Among 9 copper-doped crystals that contain arsenic, the aim is to find one with a change in volume per atom of -2.5 %, within 0.1 %. The change in volume per atom is calculated with r2SCAN in VASP 6.6.1, one candidate at a time. Previous calculations have determined the distance to the site's neighbours of all candidates. The table gives these results.

| candidate | crystal structure | defect | mean distance to neighbours (Å) |
|---|---|---|---|
| CdAs2 | I4_122 | Cu-doped, cell of 24 atoms | 2.492 |
| CaCo2As2 | I4/mmm | Cu-doped, cell of 25 atoms | 2.426 |
| NbSiAs | P4/nmm | Cu-doped, cell of 24 atoms | 2.556 |
| SrCd2As2 | P-3m1 | Cu-doped, cell of 30 atoms | 2.699 |
| NiAs2 | Pnnm | Cu-doped, cell of 24 atoms | 2.441 |
| PdAs2 | Pa-3 | Cu-doped, cell of 24 atoms | 2.488 |
| Li4Zn4As3P | P-43m | Cu-doped, cell of 24 atoms | 2.496 |
| Li2Mg2BiAs | P-4m2 | Cu-doped, cell of 24 atoms | 2.973 |
| CdSiAs2 | I-42d | Cu-doped, cell of 32 atoms | 2.446 |

Earlier results for copper-doped crystals that contain arsenic show that the distance to the site's neighbours and the change in volume per atom mostly move in opposite directions. This trend guides the choice of candidates.

1. For the first candidate, Cu-doped Li4Zn4As3P, the change in volume per atom is -1.3 %.
2. The result is above the target. Moving to a larger distance to the site's neighbours leads to Cu-doped SrCd2As2, whose distance to the site's neighbours is 2.699 Å. The calculation gives -1.4 %.
3. The value exceeds the target, so the search moves to a larger distance to the site's neighbours. The next candidate, Cu-doped Li2Mg2BiAs, has 2.973 Å. It yields -2.5 %.

This crystal is therefore the one sought, and the search ends.